Which biaxial strain in the (010) plane gives BaZr2SnO6 (Pmm2) a volume per atom of 15.13 Å³, to within 0.03 Å³? This is determined by calculations with MACE-MPA-0 in MACE. The available settings are -3.6, -2.4, -1.2 and 0 %, and runs at any other setting are not possible.

The first run, at 0 %, gives 15.37 Å³.

The result so far is too high, and stretching a crystal usually gives it more volume. This points to −2.4 %. Result: 14.92 Å³.

The last two results, joined by a straight line, reach the target at about −1.3 %. At −1.2 %, the nearest available setting, the result is 15.14 Å³.

This is within the tolerance, and the search ends after three runs.